**A target net spin moment per atom among crystals that contain calcium**

We have 8 crystals that contain calcium and want the one whose net spin moment per atom is 0.18 μB, give or take 0.02 μB. Using LDA in FLEUR, we compute the net spin moment per atom candidate by candidate. For the structures, we relied on a prior relaxation with PBE.

The table lists the density of states near the Fermi level of each candidate, as known from earlier calculations.

| candidate | structure | DOS within 0.2 eV of the Fermi level (states/eV per atom) |
|---|---|---|
| SrCaFe2O6 | P4/mmm | 0.234 |
| SrCaRu2O6 | P4/mmm | 0.887 |
| CaMn3Te4 | P-3m1 | 0.740 |
| CaRuO3 | cubic perovskite | 0.764 |
| Ca2NbMnO6 | P4/mmm | 0.175 |
| CaRuO3 | I4/mcm | 0.845 |
| Ca2NbFeO6 | P4/mmm | 0.299 |
| Ca2NbVO6 | P4/mmm | 0.325 |

Earlier results give a guide for crystals that contain calcium: when the density of states near the Fermi level is higher, the net spin moment per atom is mostly smaller.

1. First up is CaMn3Te4, with a net spin moment per atom of 1.55 μB.
2. That is too high, so next we take a crystal with a higher density of states near the Fermi level: SrCaRu2O6, whose density of states near the Fermi level is 0.887 states/eV per atom. It gives 0.17 μB.

That matches 0.18 μB within the tolerance, so this crystal is our answer.